This section identifies which of 12 crystals of four elements has a minimum direct gap of 4.0 eV, within 0.2 eV. We calculated candidates one by one with HSE06@PBE in GPAW. We took the structures from earlier relaxations with PBE. For each candidate, the table gives the known mean atomic mass.

```json
[
  {"candidate": "Al3Ga3As2P4 (Pmm2)", "mean atomic mass (u)": 47.0},
  {"candidate": "KPb2IO6 (Fm-3m)", "mean atomic mass (u)": 67.6},
  {"candidate": "HfSi2GeO8 (Pmmm)", "mean atomic mass (u)": 36.3},
  {"candidate": "ZrSnPb2O6 (Pmm2)", "mean atomic mass (u)": 72.0},
  {"candidate": "NaAgHI (P4mm)", "mean atomic mass (u)": 64.7},
  {"candidate": "CsNaTa2O6 (P4/mmm)", "mean atomic mass (u)": 61.4},
  {"candidate": "CsRbSn2Br6 (P4/mmm)", "mean atomic mass (u)": 93.5},
  {"candidate": "Rb6IClO2 (P4/mmm)", "mean atomic mass (u)": 70.7},
  {"candidate": "LaLuNb2O8 (C2)", "mean atomic mass (u)": 52.3},
  {"candidate": "Ca2SbPO6 (Fm-3m)", "mean atomic mass (u)": 32.9},
  {"candidate": "YGaIn2O6 (R3)", "mean atomic mass (u)": 48.4},
  {"candidate": "Li6IClO2 (P4/mmm)", "mean atomic mass (u)": 23.6}
]
```

The choice of candidates followed a trend from earlier results for crystals of four elements. In these, the minimum direct gap mostly falls as the mean atomic mass rises.

The first candidate is YGaIn2O6. Its minimum direct gap is 3.6 eV.

To raise the result, we chose Al3Ga3As2P4, whose mean atomic mass is lower (47.0 u). This gives 2.2 eV.

The result for Al3Ga3As2P4 moved away from the target, against the rule of thumb. The mean atomic mass is not all that counts. To raise the result, we chose Li6IClO2, whose mean atomic mass is lower (23.6 u). This gives 5.9 eV.

A linear estimate places the target near a mean atomic mass of 35.6 u. The closest remaining candidate is HfSi2GeO8, with 36.3 u, which gives 3.5 eV.

The linear estimate for the mean atomic mass is 33.7 u. Among those left, Ca2SbPO6 is closest, at 32.9 u. Its value is 4.1 eV.

This crystal meets the target of 4.0 eV, and the search ends.